For MgCdSn2O6 (R3), the biaxial strain in the (11-20) plane is to be found at which the in-plane stress equals −3.5 GPa within 0.3 GPa. To this end, a series of calculations is performed in SevenNet with SevenNet-l3i5+D3(BJ). Runs were possible at -1.5, -0.75, +0.75 and +1.5 % only, and the discussion below is confined to these settings.

Beginning at +1.5 %, the first run returns 3.1 GPa.

At −0.75 %, the calculation gives −1.7 GPa. This setting was selected because the preceding value was too high and because more stretching needs more tensile stress.

A linear estimate based on the last two runs places the target near −1.59 %. The closest setting that can be used is −1.5 %, and there the result is −3.5 GPa.

The deviation from the target is within the tolerance. The search is accordingly complete after three runs.

All calculations discussed in this section are summarised below in chronological order.

| strain (%) | in-plane stress (GPa) |
|---|---|
| 1.5 | 3.1 |
| −0.75 | −1.7 |
| −1.5 | −3.5 |